Setting the minimum direct gap of Li2PdP2O7 (Imma): a search over strain along [100] under uniaxial stress

At which strain along [100] under uniaxial stress does the minimum direct gap of Li2PdP2O7 (Imma) reach 0.84 eV, within 0.01 eV? This is answered with PBE calculations in SIESTA 5.4.2. The available settings are limited to 0, +0.75, +1.5 and +2.25 %.

At 0 % the result is 0.81 eV. The first run used the setting at one end of the range, and its value came out too low. That leaves only the settings on one side, so +1.5 % is tried next. It gives 0.88 eV. By a linear estimate the target lies at about +0.64 %. The next run is at the nearest available setting, +0.75 %: 0.84 eV. This is within tolerance. The search ends.